At which biaxial strain in the (0001) plane does the mean nearest-neighbour distance of GaInAsP (P3m1) come to 2.5183 Å, within 0.0009 Å? This question is addressed by SevenNet-l3i5 calculations performed with SevenNet 0.13.0. The settings considered here are limited to 0, +1, +2 and +3 %.

At 0 %, the first run returns 2.5029 Å.
The present value is too low. Because stretching a crystal usually moves its atoms apart, the appropriate next setting is +2 %, and this yields 2.5188 Å.
Agreement with 2.5183 Å is thus achieved within the tolerance, concluding the search after two runs.
The interpolated setting for exactly 2.5183 Å is approximately +1.94 %.